### The band gap of crystals of space group C2/m compared with a target value

A crystal with a band gap of 4.11 eV, to within 0.20 eV, is to be found among 10 crystals of space group C2/m. Each candidate is calculated in turn with LDA in GPAW 26.7.0. Prior to these calculations, all structures were relaxed with r2SCAN.

The mean atomic mass of each candidate is already known and is listed below.

```json
[
  {"candidate": "HfSi3S8", "mean atomic mass (u)": 43},
  {"candidate": "Nb2S5", "mean atomic mass (u)": 49},
  {"candidate": "Ge3PbO8", "mean atomic mass (u)": 46},
  {"candidate": "Sc2Si2O7", "mean atomic mass (u)": 23},
  {"candidate": "MoP2", "mean atomic mass (u)": 53},
  {"candidate": "Nb5Ag3", "mean atomic mass (u)": 99},
  {"candidate": "Al5Ni", "mean atomic mass (u)": 32},
  {"candidate": "HfSi3O8", "mean atomic mass (u)": 33},
  {"candidate": "HfSi3Se8", "mean atomic mass (u)": 75},
  {"candidate": "K2WO4", "mean atomic mass (u)": 47}
]
```

Among crystals of space group C2/m, a higher mean atomic mass has mostly been found together with a smaller band gap in earlier results, and the selection was guided accordingly.

For the first candidate, HfSi3Se8, a value of 0.00 eV is found.

A crystal with a lower mean atomic mass is required, as the last value is too low. Sc2Si2O7, whose mean atomic mass is 23 u, yields 4.24 eV.

The target 4.11 eV is thereby met, so this crystal was taken as the one looked for.